The aim is to find the share of In replaced by Zn at which the lattice parameter a of In5As4P (Cm) reaches 14.1625 Å, within 0.0100 Å. This is determined by a series of r2SCAN calculations in VASP. Calculations are available only at the following settings: 0, 6.67, 10 and 20 %.

The initial setting is 10 %. This gives 14.0691 Å. The value is too low. Since one run alone does not indicate the direction, a further calculation is performed at 6.67 %. It yields 14.1572 Å. With this result inside the tolerance, the search is complete after two runs.